For LaFe3Si2 (P6/mmm), what biaxial strain in the (0001) plane gives an in-plane stress of 4.521 GPa within 0.600 GPa? Calculations with MACE-MPA-0, done in MACE, will tell us. The calculations can only be run at the following settings: -2.4, -1.2, +1.2 and +2.4 %.

Our first calculation is at +1.2 %. The result is 2.428 GPa. The result so far is too low. Since more stretching needs more tensile stress, the next setting should lie on the side that corrects this, so we ran +2.4 %, which gave 4.183 GPa. That is close enough to the target of 4.521 GPa, and no further runs were needed. In total the search took two runs.